Using UPET with PET-MAD-S 1.6, I looked for the share of N replaced by B at which the lattice parameter a of ZrN (rock salt) came to 4.598 Å, allowing a deviation of 0.004 Å. Only the settings 0, 6.25, 12.5 and 25 % were available for runs, so I could not check anything in between.

The first run, at 12.5 %, gave 4.637 Å.

Too high, and one point was not enough to know the direction. A second run at 25 % gave 4.670 Å.

Wrong direction. The next run, at 6.25 % on the other side, gave 4.620 Å.

The last step had gone the right way but not far enough, so the next run was at 0 %, further on. It gave 4.600 Å.

That matched the target of 4.598 Å within the tolerance, so I stopped.